To find which of 11 crystals of space group R-3m reaches a density of 12.3 g/cm³ within 0.4 g/cm³, the candidates are calculated in turn with MACE-MPA-0 in MACE.

Each candidate's mean atomic mass is already known. The table below lists these values.

```
candidate,mean atomic mass (u)
Rh3Pb2Te2,140
Cd2AsI,107
K4TeSe,60
FeAg,82
MnCoPt6,161
Sc3In2N5,43
CaSi2,32
HfSn3S8,66
Zn4CdAu2Pt,120
Ti5C2N3,31
Si3Ge,39
```

Previous results for crystals of space group R-3m point to a common trend, in which candidates with a higher mean atomic mass mostly have a higher density. This trend is used to pick the next candidate. For the first candidate, K4TeSe, the calculation gives 2.4 g/cm³. The last result falls short of the target, so MnCoPt6 is calculated next, with a higher mean atomic mass of 161 u. It gives 17.4 g/cm³. By a straight line through the two latest results, the target lies near a mean atomic mass of 127 u. So next is Zn4CdAu2Pt, at 120 u: 12.3 g/cm³. With this result inside the tolerance, the crystal is identified, and the workflow stops after three runs.